### Reaching a chosen lattice parameter c in Ti (hcp) by adjusting share of Ti replaced by Sr

The question here concerns Ti (hcp): what share of Ti replaced by Sr brings its lattice parameter c to 4.775 Å, give or take 0.005 Å? Calculations with MACE-MPA-0, carried out in MACE, provide the answer. For this question we are restricted to runs at 0, 2.08, 3.12 and 5.56 %.

The first run, at 0 %, gives 4.684 Å. An extreme setting was used for the first run, and the value it produced is too low. This leaves settings on one side only, and the natural next step is 3.12 %. That run gives 4.722 Å. That step was in the right direction but too small, and a run further along at 5.56 % yields 4.776 Å. This lies within the tolerance of the target, so the search ends here. By interpolating between the results, we estimate that 4.775 Å exactly would correspond to about 5.51 %.

The table below lists all of the runs described above, in the order in which they were made.

```
share replaced (%)  c (Å)
0                   4.684
3.12                4.722
5.56                4.776
```